The search covers 13 crystals of space group P-42m, with the aim of finding a maximum zone-centre phonon frequency without LO shift of 647.3 cm⁻¹ (tolerance 10.0 cm⁻¹). Candidates were calculated one after another with PET-OMAD-S in UPET. For each candidate, the volume per atom is available from earlier calculations and is given in the following table.

```
candidate   volume per atom (Å³)
ScAl2GaN4                 11.601
MgSn5As4                  29.386
AlGa2InAs4                24.096
Al2GaInP4                 21.510
Al2GaSbN4                 12.598
Al4SbAsN2                 16.532
Si14GeC                   18.653
Ga4SbAs2P                 23.384
Y6AlInN8                  16.495
AlGaIn2N4                 13.060
Al2CdTe4                  31.669
Al6GaBSb8                 27.453
Al6GaBAs8                 21.581
```

Among crystals of space group P-42m, a larger volume per atom has mostly gone with a lower maximum zone-centre phonon frequency without LO shift in earlier results, and the selection was made accordingly. Starting with Al6GaBSb8, the maximum zone-centre phonon frequency without LO shift comes out as 481.6 cm⁻¹. To raise the result, a candidate with a smaller volume per atom was selected: Al2GaInP4, with 21.510 Å³. It gives 416.8 cm⁻¹. Contrary to the expected trend, the result for Al2GaInP4 is further from the target. The volume per atom is therefore not all that counts. Further candidates were calculated. To raise the result, a candidate with a smaller volume per atom was selected: ScAl2GaN4, with 11.601 Å³. It gives 693.6 cm⁻¹. The linear estimate from the last two results is a volume per atom of about 13.258 Å³. The closest remaining candidate is AlGaIn2N4, with 13.060 Å³, and it yields 641.1 cm⁻¹. This crystal meets the criterion, and the search stops here.